This search covers 14 crystals that contain gallium. We seek an elastic constant C44 of 14.2 GPa within 3.0 GPa. Each candidate is calculated in turn with SevenNet-l3i5 in SevenNet.

Earlier calculations provide the following values of mean nearest-neighbour distance.

```
candidate     structure  mean nearest-neighbour distance (Å)
Ga5CuSe8          F-43m                               2.4958
YGaRu3Bi          P-6m2                               2.7250
Ga2In3Sb3As2        R3m                               2.7039
Sc2GaInO6         P-6m2                               2.0548
Al3GaIn4S12          R3                               2.4526
GaIn3O6             R-3                               2.0835
AlGa2As3          I-4m2                               2.4884
CeGa2Ir2         I4/mmm                               2.6445
NbGaPb2O6        P4/mmm                               2.1433
AlGaCu2O4         P-3m1                               1.8969
Al2GaInN4          P3m1                               1.9453
GaN            wurtzite                               1.9659
GaCu2Ag4Si         R-3m                               2.7207
AlGa4N5            R-3m                               2.1085
```

Earlier results for crystals that contain gallium show that a larger mean nearest-neighbour distance mostly goes with a lower elastic constant C44. This guides the choice. We start with GaCu2Ag4Si. It gives 5.8 GPa. Since the value is too low, we try CeGa2Ir2. Its mean nearest-neighbour distance of 2.6445 Å is smaller. The result is 25.8 GPa. A straight line gives about 2.6887 Å for the mean nearest-neighbour distance. Among the remaining crystals, Ga2In3Sb3As2 (2.7039 Å) is nearest. The result is 14.5 GPa. It meets the target within the tolerance. The search ends after three runs.